**Searching among crystals of space group P3m1 for a given density**

The task: find which of 9 crystals of space group P3m1 reaches a density of 4.0 g/cm³, within 0.1 g/cm³, calculating one candidate at a time with PET-MAD-S 1.6+D3(BJ) in UPET. Each candidate comes with a known mean atomic mass, listed below.

```
candidate   mean atomic mass (u)
InAlSb2                    96.33
Zr4SeS7                    55.69
Be3CdSeS3                  39.32
Al4Se3S                    47.11
ScAl2Ga3P6                 41.16
MgIBr                      77.04
AlGa2In3N6                 49.58
Sc2SeC                     45.22
CaZnAsI                    76.82
```

Earlier results for crystals of space group P3m1 show that those with a higher mean atomic mass mostly have a higher density. This guides the choice.

1. The search starts with Be3CdSeS3: 3.8 g/cm³.
2. That is too low, so a crystal with a higher mean atomic mass comes next: Sc2SeC, with 45.22 u. It gives 3.6 g/cm³.
3. The result for Sc2SeC moved away from the target, against the rule of thumb, so the mean atomic mass is not all that counts. The search goes on. As the last result was too low, the search moved to a higher mean atomic mass and took Zr4SeS7 (55.69 u), giving 4.0 g/cm³.

Being close enough to 4.0 g/cm³, this crystal ends the search.